### Looking for the right volume per atom among crystals of space group Fm-3m

We're looking among 10 crystals of space group Fm-3m for one with a volume per atom of 26.64 Å³, to within 1.00 Å³. We work through them one by one, using PBEsol in VASP 6.6.1.

For guidance, this is the known mean atomic mass of each candidate:

```
candidate   mean atomic mass (u)
Ca3Mg                      36.13
Sr3Mg                      71.79
Cs2InAgBr6                 96.79
Ba3Mg                     109.07
Li3Rh                      30.93
CaGeH6                     14.84
Cu3Sn                      77.34
RbK2YF6                    36.66
FeNi3                      57.98
CsBa3                     136.22
```

For crystals of space group Fm-3m, a higher mean atomic mass has mostly gone with a larger volume per atom in earlier results, so that's a useful guide here. We begin with FeNi3 and get a volume per atom of 10.69 Å³. This is too low. A crystal with a higher mean atomic mass is next. This is Cs2InAgBr6, with a mean atomic mass of 96.79 u. It gives 32.47 Å³. The linear estimate from the last two results says mean atomic mass should be about 86.40 u. We take Cu3Sn, with 77.34 u, the closest left, and get 13.91 Å³. So here's where we ended up after three runs. Going by the results and the rule we searched with, the crystal we want should have a mean atomic mass between 77.34 u and 96.79 u. None of the candidates we haven't tried falls in that window, though. The closest we got was Cs2InAgBr6, at 32.47 Å³.